**A wanted volume per atom for HfNiSn (half-Heusler) by adjusting the strain along [111] under uniaxial stress**

Sought: the strain along [111] under uniaxial stress that brings the volume per atom of HfNiSn (half-Heusler) to 18.796 Å³, within 0.020 Å³. Each run uses PBE in VASP 6.6.1. The available settings are -4.5, -3, -1.5 and 0 %. No other setting can be run.

At −1.5 %, the first calculation gives 18.920 Å³. It is known that stretching a crystal usually gives it more volume. Because the current value is too high, the next run used −4.5 % and obtained 18.660 Å³. A straight line through the last two runs reaches the target at about −2.9 %. The nearest available setting, −3 %, gives 18.787 Å³. That result is within the tolerance, and the search stops after three runs.